Among 10 crystals of space group P4/mmm that contain sulfur, you look for an effective electron mass of 0.19 mₑ, with a tolerance of 0.01 mₑ. The calculations run one by one in GPAW 26.7.0 with PBEsol.

Earlier calculations give the minimum direct gap for every candidate. We collect these values in the following table.

```json
[
  {"candidate": "HfSnSO2", "minimum direct gap (eV)": 0.65},
  {"candidate": "CaHfSO2", "minimum direct gap (eV)": 2.69},
  {"candidate": "SrMgS2", "minimum direct gap (eV)": 1.60},
  {"candidate": "CaMgS2", "minimum direct gap (eV)": 2.28},
  {"candidate": "HfGeSO2", "minimum direct gap (eV)": 1.04},
  {"candidate": "BaHfSO2", "minimum direct gap (eV)": 2.30},
  {"candidate": "BaTiSO2", "minimum direct gap (eV)": 0.81},
  {"candidate": "RbLaHf2S6", "minimum direct gap (eV)": 0.69},
  {"candidate": "BaHf2PbS6", "minimum direct gap (eV)": 0.79},
  {"candidate": "HfPbSO2", "minimum direct gap (eV)": 1.35}
]
```

The choice follows a trend from earlier results for crystals of space group P4/mmm that contain sulfur. Where the minimum direct gap is larger, the effective electron mass is mostly larger as well.

The search begins with HfPbSO2. The calculation yields an effective electron mass of 0.17 mₑ. That is too low, so the next candidate has a larger minimum direct gap: SrMgS2, with 1.60 eV. It gives 0.19 mₑ. SrMgS2 meets the target with 0.19 mₑ, after two runs.